Using Quantum ESPRESSO 7.5 with PBEsol, we search for the biaxial strain in the (0001) plane at which the minimum direct gap of GaInP2 (P3m1) equals 0.31 eV to within 0.02 eV. The settings open to us are limited to -3, -1.5, 0, +1.5 and +3 %, so only these can be considered.

The first run, at 0 %, gives 0.45 eV. We are too high so far, but one point alone does not show the direction. A run at +1.5 % gives 0.31 eV. Since this falls within the tolerance, the search ends after two runs.